Our goal is a crystal with a volume per atom of 14.354 Å³, within 0.200 Å³, among 10 crystals that contain nickel. With PBEsol in VASP, we calculate one candidate at a time until we find one. Below you find the mean atomic mass of each candidate, taken as known before the search starts.

| candidate | mean atomic mass (u) |
|---|---|
| Li4NiRu3O8 (R-3m) | 32.4 |
| Ti2Ni (I4/mcm) | 51.5 |
| Co2NiCu (Pmm2) | 60.0 |
| InNi3CuAg (P3m1) | 77.1 |
| Cs4NiPtH4 (P4/mmm) | 78.9 |
| InNiAg (I4mm) | 93.8 |
| Co2NiPtSi4 (Pmm2) | 60.5 |
| Sc2CoNiO6 (P4mm) | 30.4 |
| NiBiO3 (R-3c) | 63.1 |
| InNiAg2 (P3m1) | 97.3 |

We can guide the search with a trend seen in earlier results for crystals that contain nickel: where the mean atomic mass is higher, the volume per atom is mostly larger as well.

We begin the search with Cs4NiPtH4, obtaining a volume per atom of 24.382 Å³. Because the value is above the target, we look for a lower mean atomic mass and take Sc2CoNiO6 (30.4 u). Its result is 10.524 Å³. A straight line through the last two results puts the target at a mean atomic mass of about 43.8 u. Of the candidates left, Ti2Ni is closest, at 51.5 u. It gives 14.312 Å³. This is close enough: Ti2Ni gives 14.312 Å³, which meets the target of 14.354 Å³. In all, we needed three runs.